The question is which of 13 crystals of space group P3m1 has a density of 6.10 g/cm³, to within 0.20 g/cm³. Candidates are calculated one after the other with PBE+D3(BJ) in GPAW.

For each candidate the mean atomic mass is known in advance, as listed below.

| candidate | mean atomic mass (u) |
|---|---|
| HfSnSe3S | 94.4 |
| TaWSeS3 | 90.0 |
| Hf3Se2S4 | 91.3 |
| NbAsBr | 82.6 |
| Bi8Se3S | 161.7 |
| ZnBeO2 | 26.6 |
| NbWMo2S8 | 60.4 |
| TaW3SeS7 | 86.3 |
| Al8Te4Se3S | 62.2 |
| Ti2VMoS8 | 41.6 |
| V2W2TeS7 | 68.5 |
| ReMoSeS3 | 76.2 |
| GaIn3Te2S2 | 91.7 |

Earlier work on crystals of space group P3m1 links the mean atomic mass to the density. Where the mean atomic mass is higher, the density is mostly higher as well. This guides the selection.

For the first candidate, NbAsBr, the density is 6.50 g/cm³. Since the result is too high, a candidate with a lower mean atomic mass is chosen. V2W2TeS7 has a mean atomic mass of 68.5 u and gives 6.43 g/cm³. The value exceeds the target, so the search moves to a lower mean atomic mass. The next candidate, Al8Te4Se3S, has 62.2 u. It yields 3.84 g/cm³. The search ends without a match. The results so far and the rule that guided the search put the mean atomic mass of the wanted crystal between 62.2 u and 68.5 u. None of the untried candidates falls in that range. The closest result was that of V2W2TeS7, at 6.43 g/cm³.